At what strain along [0001] under uniaxial stress does AlN (wurtzite) attain a uniaxial stress of −5.924 GPa, to within 0.600 GPa? Calculations with PET-OMAD-S in UPET are used to answer this. Calculations are available only at the following settings: -2, -1, +1 and +2 %.

At +2 %, the initial calculation yields 6.479 GPa. The result up to this point is too high. Given that more stretching needs more tensile stress, the setting −1 % is examined next. It gives −3.208 GPa.

A straight line through the last two results reaches the target at about −1.8 %. The nearest available setting, −2 %, gives −5.925 GPa. This is within the tolerance around the target, and no further runs are needed. The search required three runs in total.